### Setting the minimum direct gap of BaTiO3 (cubic perovskite) by biaxial strain in the (001) plane

At which biaxial strain in the (001) plane does the minimum direct gap of BaTiO3 (cubic perovskite) reach 1.690 eV, within 0.006 eV? Calculations with PBEsol in CP2K 2026.2 answer this question. Geometries come from an earlier relaxation with PBE. For this search, the permitted settings are 0, +1, +2 and +3 % and no others.

The first run, at 0 %, gives 1.822 eV. A value that is too high, from a first run at an extreme setting, leaves settings on one side only. Next in line was +2 %, which gave 1.734 eV. Drawing a straight line through the last two results puts the target near +3.0 %, so the next run is at +3 %. It gives 1.693 eV. With this, the search is complete after three runs.